The band gap of 11 crystals that contain bromine is to be calculated with rev-vdW-DF2 in Quantum ESPRESSO, one candidate at a time, until one meets 2.9 eV within 0.1 eV.

Values of the formation energy from earlier calculations are available for all candidates and appear in the table that follows.

```
candidate  structure  formation energy (eV/atom)
Ga2PBr           R3m                      -0.337
KInBrCl         Amm2                      -1.454
PdBrCl          P2/c                      -0.530
AlInPBr         P4mm                      -0.270
CuBr2           C2/m                      -0.511
ZrBr4           P2/c                      -1.679
SnPbBr4         C2/m                      -1.054
WAsBr          P-6m2                       0.148
Cu2PBr         P-6m2                       0.106
SrCaBr4       P4/nmm                      -2.142
SrPbBr4       P4/nmm                      -1.616
```

For crystals that contain bromine, earlier results indicate that the band gap is mostly smaller where the formation energy is higher, and the search made use of this.

We begin with WAsBr, which gives 0.0 eV.

With the result too low, the search moves to ZrBr4, whose formation energy of -1.679 eV/atom is lower, and obtains 2.7 eV.

Since the result lies below the target, we turn to a crystal with a lower formation energy, namely SrCaBr4 (-2.142 eV/atom), which yields 2.9 eV.

The search thus ends with this crystal as the one that was sought.